Ga3InTe4 (P3m1): biaxial strain in the (0001) plane required for a target volume per atom

Calculations with PBE+D3(BJ) in VASP determine at which biaxial strain in the (0001) plane the volume per atom of Ga3InTe4 (P3m1) reaches 31.70 Å³ within 0.09 Å³. Runs exist for -2, -1, 0, +1 and +2 % and for no other setting.

The first run, at 0 %, gives 31.22 Å³.

Because stretching a crystal usually gives it more volume, a value that is too low calls for +1 %. This gives 31.65 Å³. The result matches the target of 31.70 Å³ within tolerance, and no further runs are needed.